At which share of O replaced by N does the gap between filled and empty levels of ScInSi2O7 (C2) reach 0.660 eV, within 0.020 eV? We answer this with PBEsol calculations in Quantum ESPRESSO 7.5. Calculations are available only at 0, 4.76, 7.14 and 14.29 %.

At 14.29 %, the result is 0.558 eV. The first run, at an extreme setting, gave a value too low, so only settings on one side remain. 4.76 % is next and gives 0.665 eV. With this result within tolerance, the search for 0.660 eV ends.